### Selecting from crystals that contain phosphorus by effective hole mass

Which of 13 crystals that contain phosphorus has an effective hole mass of 0.307 mₑ, within 0.020 mₑ? We calculate the effective hole mass candidate by candidate with LDA in SIESTA 5.4.2. The table below lists the band gap of each candidate from earlier calculations.

| candidate | structure | band gap (eV) |
|---|---|---|
| Al4AsP3 | P3m1 | 1.55 |
| CaZn2P2 | P-3m1 | 0.72 |
| Al3In2As3P2 | R3m | 0.88 |
| Al3AsP2 | Imm2 | 1.32 |
| Al3As2P | I-4m2 | 1.35 |
| Mg3AsP | Pmm2 | 1.18 |
| Ca4SbPO | I4mm | 1.01 |
| Ga4InAsP4 | R3m | 0.85 |
| AlGaSbP | P3m1 | 0.32 |
| Ga2AsP | Cm | 1.16 |
| Mg3PH3 | Pm-3m | 2.11 |
| Zn2PI | P3m1 | 0.89 |
| Ga4AsP3 | Amm2 | 1.29 |

Among crystals that contain phosphorus, a larger band gap mostly goes with a larger effective hole mass, according to earlier results. We use this to pick the next candidate. We start with Ga4InAsP4. The calculation gives 0.189 mₑ. Too low. Next comes Mg3AsP, with a larger band gap of 1.18 eV. We obtain 0.559 mₑ. A straight line through the last two results puts the target at a band gap of about 0.96 eV. Among the remaining candidates Ca4SbPO comes nearest (1.01 eV), and it gives 0.305 mₑ. This crystal matches the target of 0.307 mₑ, and the search stops after three runs.